**Finding a crystal with a set formation energy among crystals that contain titanium**

Which of 11 crystals that contain titanium had a formation energy of -1.3508 eV/atom, within 0.0500 eV/atom? We calculated one candidate after another with optB86b-vdW in VASP.

The volume per atom of each candidate was known from earlier calculations:

| candidate | volume per atom (Å³) |
|---|---|
| HfTiC2 (Cmmm) | 11.84 |
| CaTiO3 (cubic perovskite) | 11.52 |
| HfTiGe2 (Amm2) | 17.45 |
| TiCo (R-3m) | 13.20 |
| TiTaNb2N4 (P4/mmm) | 10.55 |
| Ti3C2N (I4/mmm) | 9.85 |
| TiAlCN (P3m1) | 11.07 |
| Ti2TaC3 (P-3m1) | 10.46 |
| Ti3NbSi8 (C222) | 14.23 |
| Ti3TaSi8 (C222) | 14.21 |
| TiAl5 (C2/m) | 16.28 |

The choice was guided by earlier results for crystals that contain titanium: a larger volume per atom mostly went with a higher formation energy. For the first candidate, TiTaNb2N4, the formation energy came out as -1.2911 eV/atom. The value exceeded the target, so we moved to a smaller volume per atom and took Ti2TaC3 (10.46 Å³), which gave -0.9153 eV/atom. The step to Ti2TaC3 led away from the target, against expectation, so the volume per atom did not tell the whole story. The search continued. Since the result was too high, we chose Ti3C2N, with a smaller volume per atom of 9.85 Å³. It gave -1.3299 eV/atom. This was the crystal the search had been looking for, found after three runs.